### Finding the strain along [110] under uniaxial stress that gives AlRu (CsCl type) a wanted volume per atom

For AlRu (CsCl type), we look for the strain along [110] under uniaxial stress that brings the volume per atom to 13.131 Å³, within 0.010 Å³. Each setting is calculated with PBEsol, using the unnamed code. The available settings are -1.6, -0.8, 0, +0.8 and +1.6 %. Runs at other values are not possible.

The first run, at 0 %, gives 13.178 Å³. Current value: too high. Because stretching a crystal usually gives it more volume, the search moves toward -1.6 %. Result: 13.083 Å³. A linear estimate through the two latest runs points to about -0.79 %. Taking the nearest setting, -0.8 %, we obtain 13.130 Å³. This is within the tolerance, so the search stops here.